**Matching a wanted minimum optical phonon frequency within crystals of space group P3m1 that contain lead**

Search over 14 crystals of space group P3m1 that contain lead for a minimum optical phonon frequency of 26.22 cm⁻¹, within 2.00 cm⁻¹. One PET-OMat-S calculation per candidate, run in UPET 0.3.1.

The candidates and their bulk moduli, as found in earlier calculations, are as follows.

```
candidate   bulk modulus (GPa)
GeSnPb2                  30.28
VSnPbC                   63.38
CaAl2SiPb                46.39
TaSnPbC                  61.39
SiSn2Pb5                 30.52
NbSnPbC                  58.75
Ge3Pb                    44.02
Ge13Pb3                  45.98
Si5PbC6                 172.70
Si4Ge5Pb2C               52.68
Si7PbC8                 181.72
MgPbTeSe                 31.78
Si3PbC4                 163.51
SiGe2Pb                  46.63
```

Earlier results for crystals of space group P3m1 that contain lead show that those with a higher bulk modulus mostly have a higher minimum optical phonon frequency. This guides the choice of the next candidate.

1. CaAl2SiPb is calculated first and gives 55.24 cm⁻¹.
2. Too high, so a crystal with a lower bulk modulus is next: GeSnPb2 (bulk modulus 30.28 GPa). It gives 24.89 cm⁻¹.

The result is close enough to 26.22 cm⁻¹, and the search ends with this crystal.